**Matching a set minimum direct gap within a group of crystals that contain potassium**

Task: find which of 10 crystals that contain potassium has a minimum direct gap of 1.419 eV within 0.100 eV, calculating the minimum direct gap with PBEsol in GPAW 26.7.0 for one candidate at a time.

Candidates with their known mean atomic mass:

| candidate | mean atomic mass (u) |
|---|---|
| K2VAgTe4 (Fddd) | 93.43 |
| KNbS2 (P6_3/mmc) | 49.03 |
| K2TaNbO6 (P4mm) | 44.80 |
| KSc2CuO4 (C2/m) | 32.07 |
| K2MgC2O6 (R-3m) | 20.23 |
| K4Au6S5 (P31m) | 99.90 |
| K3GaF6 (Fm-3m) | 30.10 |
| KZnSb (P6_3mc) | 75.41 |
| K2Ge2I3Br3 (Cm) | 84.39 |
| K2PtBr6 (P4/mnc) | 83.63 |

In earlier results for crystals that contain potassium, mean atomic masses and minimum direct gaps mostly move in opposite directions, a higher mean atomic mass going with a smaller minimum direct gap. This guides the choice.

K2VAgTe4 comes first and yields 0.626 eV.

Too low, hence K2PtBr6, with mean atomic mass 83.63 u, which is lower. It gives 1.341 eV.

K2PtBr6 gives 1.341 eV and meets the target. Total: two runs.